For GaBP2 (R3m), the biaxial strain in the (0001) plane is varied until the density equals 3.703 g/cm³ within 0.010 g/cm³. Each run is a PET-OMat-S calculation in UPET 0.3.1. The set of permitted settings is -1.6, -0.8, 0, +0.8 and +1.6 %. Runs outside this set are not possible.

At 0 %, the first result is 3.684 g/cm³.

The current value is too low. Since stretching a crystal usually lowers its density, the next run uses -0.8 %. It gives 3.732 g/cm³.

The results for the adjacent settings -0.8 % and 0 % enclose 3.703 g/cm³, yet each lies outside the tolerance. The closest result belongs to 0 % and amounts to 3.684 g/cm³. Joining the two results by a straight line gives an estimate of about -0.32 % for the target.